# Which of the crystals that contain tungsten has the wanted mean nearest-neighbour distance

Goal: a mean nearest-neighbour distance of 2.1199 Å, to within 0.0200 Å. The candidates are 10 crystals that contain tungsten. PBE calculations in CP2K 2026.2 are run for one at a time.

Known beforehand is the mean atomic mass of each candidate:

| candidate | structure | mean atomic mass (u) |
|---|---|---|
| Ti3WSi5Ge3 | P2 | 57.15 |
| Al5PtW2 | P4/mmm | 87.21 |
| HfWSi4 | P2/c | 79.11 |
| TiV2W | Heusler | 83.40 |
| AlCo2W | P4/mmm | 82.17 |
| AlW3 | P2/m | 144.63 |
| NaWO3 | cubic perovskite | 50.97 |
| TiAlWC | P-6m2 | 67.67 |
| WN | NiAs type | 98.92 |
| WMoO6 | P4/mmm | 46.97 |

The choice is guided by earlier results. In crystals that contain tungsten, a higher mean atomic mass mostly comes with a larger mean nearest-neighbour distance. For AlW3, the first candidate, the calculation gives 2.6975 Å. That is too high. So a crystal with a lower mean atomic mass comes next: Al5PtW2, whose mean atomic mass is 87.21 u. It gives 2.7302 Å. For Al5PtW2, the value went the wrong way. So mean atomic mass alone does not decide the result. We continue. With the result too high, the search moves to WMoO6, whose mean atomic mass of 46.97 u is lower, and obtains 1.9060 Å. Next comes a linear estimate: a mean atomic mass of about 57.41 u. That points to Ti3WSi5Ge3, whose mean atomic mass is 57.15 u. It gives 2.5702 Å. A straight line through the last two results puts the target at a mean atomic mass of about 50.25 u. Of those left, NaWO3 comes nearest, at 50.97 u. It gives 2.1081 Å. That is close enough to 2.1199 Å. The search ends after five runs.